## Minimum direct gap of AlSb (zinc blende) as a function of strain along [110] under uniaxial stress

Calculations with PBEsol in the unnamed code are used to determine the strain along [110] under uniaxial stress at which AlSb (zinc blende) has a minimum direct gap of 1.418 eV, within 0.005 eV. Because the runs were restricted to -2.4, -1.6, -0.8 and 0 %, intermediate settings are not considered here.

Starting at 0 %, the calculation returns 1.471 eV.
Because the opening run at the extreme end of the range already produced a value above the target, the search could move in one direction only. At -1.6 % the result was 1.420 eV.
That value is acceptable, and the search is complete.